We look for the share of S replaced by O at which Li2S (antifluorite) has a density of 1.69 g/cm³. A deviation of up to 0.02 g/cm³ is accepted. Each run is a PBEsol calculation with ABINIT. Only the settings 0, 25, 50, 75 and 100 % are available for runs.

The first run, at 25 %, gives 1.76 g/cm³.

This is too high. One run does not show which way to go, so we try 0 % next. It gives 1.69 g/cm³. That is within the tolerance of the target. The search ends here.